Picking one of the crystals with the cubic perovskite structure by its minimum direct gap

The aim is to find, among 12 crystals with the cubic perovskite structure, one with a minimum direct gap of 2.49 eV, to within 0.10 eV. Candidates are calculated one after another with G0W0@PBE, using ABINIT 10.8.3. All structures used here come from an earlier relaxation with r2SCAN.

The table below gives the known mean atomic mass of each candidate.

| candidate | mean atomic mass (u) |
|---|---|
| CsPbI3 | 144.2 |
| TlPbI3 | 158.5 |
| BaTiO3 | 46.6 |
| TlGeI3 | 131.5 |
| SrTiO3 | 36.7 |
| RbPbBr3 | 106.5 |
| CaTiO3 | 27.2 |
| KTaO3 | 53.6 |
| SnPbO3 | 74.8 |
| CsPbCl3 | 89.3 |
| RbPbCl3 | 79.8 |
| CsGeBr3 | 89.1 |

Earlier results for crystals with the cubic perovskite structure show that those with a higher mean atomic mass mostly have a smaller minimum direct gap. This guides the choice of the next candidate.

Candidate 1 is KTaO3. The calculation gives 4.11 eV.

Too high, so a higher mean atomic mass is wanted next. RbPbBr3, with 106.5 u, gives 2.65 eV.

Since the value lies above the target, we take TlGeI3, whose mean atomic mass is higher at 131.5 u. Its result is 0.73 eV.

No crystal was found. Over three runs, the results narrowed the expected mean atomic mass to the range from 106.5 u to 131.5 u, and the rule used for the search points to the same range. None of the remaining candidates has a mean atomic mass there. RbPbBr3 came closest, with 2.65 eV.